For La2Zn6Ge3 (P-62m), the share of Ge replaced by Sn is to be found at which the volume per atom equals 20.96 Å³ within 0.10 Å³. Runs are made with r2SCAN in VASP 6.6.1. The available settings are restricted to 0, 33.3, 66.7 and 100 %.

The first run, at 33.3 %, gives 20.08 Å³. This is too low. Since one run does not show which direction to take, a second run is made at 0 %, giving 19.18 Å³.

On a straight line through the last two results the target lies near 66 %. This is approximated by 66.7 %, which gives 21.02 Å³. Agreement with the target within the tolerance is reached, and the search is closed, three runs having been made.